# Band gap of CdSe (wurtzite) as a function of thickness of a film with (10-10) faces

The objective is a band gap of 1.740 eV for CdSe (wurtzite), to within 0.020 eV, by adjusting the thickness of a film with (10-10) faces. Each run is an HSE06@PBE calculation in GPAW 26.7.0. Structural relaxation was carried out in advance with PBEsol, not with the method used for the values reported here. Only the following settings can be evaluated: 7.4, 11.2, 14.9 and 18.6 Å.

At 7.4 Å, the initial run gives 2.127 eV.

The opening run was placed at the end of the range and returned a value above the target. This leaves candidate settings on one side only. The run at 11.2 Å follows and yields 1.944 eV.

Moving in the same direction, a run is made at 18.6 Å, since the previous step fell short. It gives 1.745 eV.

This satisfies the tolerance, and the search is concluded.